Which of 9 point defects in crystals that contain lutetium has a maximum gap near the Fermi level of 1.5 eV, within 0.1 eV? We compute the maximum gap near the Fermi level one candidate at a time with PBE in VASP. Each candidate's change in volume per atom, from earlier calculations:

| candidate | crystal structure | defect | change in volume (%) |
|---|---|---|---|
| LuAlO3 | R3m | Ti-doped, cell of 35 atoms | -2.2 |
| LuY3O6 | R3 | Ba-doped, cell of 30 atoms | 3.0 |
| LaLuO3 | P3m1 | Ca-doped, cell of 30 atoms | 1.4 |
| Lu3Sc2N5 | R-3m | 20% O | -0.7 |
| CaLu2S4 | spinel | In-doped, cell of 28 atoms | -0.4 |
| LuYO3 | P3m1 | 11.1% Zr | -0.4 |
| NaLuO2 | I4_1/amd | Mg-doped, cell of 32 atoms | 0.8 |
| LuAl2BiO6 | R3 | Sn-doped, cell of 40 atoms | -0.4 |
| RbLuO2 | R-3m | 25% Hf | -0.9 |

Among point defects in crystals that contain lutetium, a larger change in volume per atom has mostly gone with a larger maximum gap near the Fermi level in earlier results. The choice follows this.

The search begins with Ba-doped LuY3O6, at 4.2 eV. Too high. Next is In-doped CaLu2S4, with the smaller change in volume per atom of -0.4 %, giving 1.6 eV. That matches 1.5 eV within tolerance, and this crystal is the one looked for, found after two runs.